Screening crystals that contain germanium for a target minimum direct gap

Using PBE in CP2K, I went through 11 crystals that contain germanium one at a time to find one with a minimum direct gap of 2.271 eV, allowing 0.100 eV. I used structures that had been relaxed beforehand with PBEsol. Here is the mean atomic mass for each candidate, which was known beforehand.

| candidate | structure | mean atomic mass (u) |
|---|---|---|
| Hf4Si2GeSnO16 | P-4m2 | 50.73 |
| SiGeSn2O8 | P3m1 | 38.84 |
| Zr2HfGeO8 | I-4 | 46.80 |
| HfTiGe2O8 | Pm | 41.63 |
| Hf2TiGeO8 | Pmm2 | 50.46 |
| SiGeO4 | Pmn2_1 | 27.45 |
| SiGe | P3m1 | 50.36 |
| Cs2GeSnBr6 | P4/m | 93.66 |
| NbGe2SbO6 | Amm2 | 45.59 |
| Ge4Sn2Te3Se3 | Cm | 95.64 |
| GeSn2N4 | Pm | 52.30 |

In earlier results for crystals that contain germanium, the minimum direct gap was mostly smaller when the mean atomic mass was higher, which I used to pick the next candidate.

The first candidate was Hf4Si2GeSnO16, and its minimum direct gap came out as 3.810 eV.

Since the value was too high, I went for Cs2GeSnBr6, with a higher mean atomic mass of 93.66 u. It came out at 0.266 eV.

The result fell short, so the next pick was GeSn2N4, which has a lower mean atomic mass (52.30 u). That gave 0.650 eV.

No untried candidate had a mean atomic mass between 50.73 u and 52.30 u, which is where the results and the search rule placed the crystal we were after. I closed the search at that point. The closest value came from Hf4Si2GeSnO16, at 3.810 eV.